For Mg4AuBi2Sb3 (Pm), the strain along [100] under uniaxial stress is varied until the density is within 0.005 g/cm³ of 5.810 g/cm³. The runs use PBE in VASP 6.6.1. Results can be obtained for -1.2, 0, +1.2 and +2.4 %, and for no setting in between or beyond.

The search begins at 0 %, which gives 5.783 g/cm³. The value so far is too low. Since stretching a crystal usually lowers its density, the next setting is -1.2 %, which gives 5.813 g/cm³. The result lies close enough to the target of 5.810 g/cm³, so no further run is needed. Exactly 5.810 g/cm³ would correspond to about -1.08 %, by interpolation between runs.